This search looks for the pressure that gives GaIn5Sb6 (C2/m) a lattice parameter b of 6.037 Å. The tolerance is 0.004 Å. Each run uses r2SCAN in VASP. Settings are fixed in advance. They are 0, 0.5, 1 and 2 GPa, and runs are possible at these only.

A first calculation at 0 GPa gives 6.072 Å. The value so far is too high. It is known that pressure usually shortens the lattice parameters. The next setting is therefore 1 GPa. It gives 6.036 Å. The target is met. The search ends here, after two runs. Between the runs, interpolation places exactly 6.037 Å at roughly 0.972 GPa.